The task is to find the biaxial strain in the (110) plane at which PbTiO3 (P4mm) has a band gap of 1.77 eV, within 0.01 eV. The calculations are carried out with PBE in GPAW with local orbitals. Calculations can only be run at the following settings: -2, -1, 0, +1 and +2 %.

At 0 %, the first calculation gives 1.87 eV. This lies above the target, and one point alone does not tell us which way to move. At -2 % we obtain 1.77 eV. This meets the target: at -2 %, the result is 1.77 eV. The search took two runs.